Screening films that contain oxygen for a chosen work function

In this exercise, the work function of 9 films that contain oxygen is calculated candidate by candidate with PBEsol in Quantum ESPRESSO 7.5, until one is found at 3.036 eV within 0.100 eV.

The table below lists the mean nearest-neighbour distance of the candidates, as obtained in earlier calculations.

```
candidate          crystal structure                     film  mean nearest-neighbour distance (Å)
MoO2(001)                      Fd-3m                    4.1 Å                                 1.94
HfSiO(100)                    P4/nmm                    6.5 Å                                 2.21
KLaNb2O6(100)                  I-42m                    5.6 Å                                 2.03
Mg5Mn2Zn3O10(001)                  –  11 Å, Mn at the surface                                 2.10
Sr2CuO3(001)                    Immm                   18.8 Å                                 2.12
LiTaO3(010)                     Cmcm                    3.8 Å                                 1.88
TiCrO4(100)                     Cmmm                    6.4 Å                                 1.81
CrPbO4(010)                     Cmmm                   13.4 Å                                 1.95
HfWO4(010)                      Cmmm                   13.9 Å                                 2.00
```

For films that contain oxygen, earlier results indicate that the work function is mostly smaller where the mean nearest-neighbour distance is larger. The choice of candidate is guided accordingly.

The search starts at LiTaO3(010), whose calculated work function is 5.553 eV.

Too high a value calls for a larger mean nearest-neighbour distance. The next candidate is Mg5Mn2Zn3O10(001), at 2.10 Å, and it yields 2.379 eV.

Assuming a straight-line relation between the last two results, we arrive at a mean nearest-neighbour distance of about 2.05 Å. Taking KLaNb2O6(100), at 2.03 Å the nearest remaining, we find 2.985 eV.

For KLaNb2O6(100) we obtain 2.985 eV, which satisfies the condition. This concludes the search after three runs.